The question here is which of 13 crystals that contain cerium reaches a density of 6.258 g/cm³, within 0.200 g/cm³. Candidates are calculated one after the other with r2SCAN, using VASP 6.6.1. The search uses the mean atomic mass of each candidate, already known and given in this table.

| candidate | mean atomic mass (u) |
|---|---|
| CeCuSnH (P-3m1) | 81 |
| CeZr3 (Cu3Au type) | 103 |
| Ce2ZrO6 (P-3m1) | 52 |
| CeCu2BiSe2O2 (P4mm) | 83 |
| CeN (rock salt) | 77 |
| SrCeO3 (P3m1) | 55 |
| Ce2TeS2 (P-3m1) | 94 |
| Sr2CeSnO6 (P4/mmm) | 53 |
| CeVO4 (I4_1/amd) | 43 |
| CeCO (C2/m) | 56 |
| CeIr5 (P6/mmm) | 184 |
| CeO (rock salt) | 78 |
| CeHf3O8 (Pm-3m) | 67 |

Among crystals that contain cerium, earlier results suggest that a higher mean atomic mass mostly goes with a higher density. The search uses this to choose the next candidate.

The search begins with CeVO4, which gives 4.885 g/cm³.

The last result is too low, so a crystal with a higher mean atomic mass is next: CeCO, whose mean atomic mass is 56 u. It gives 6.269 g/cm³.

This is the crystal that was looked for, found after two runs.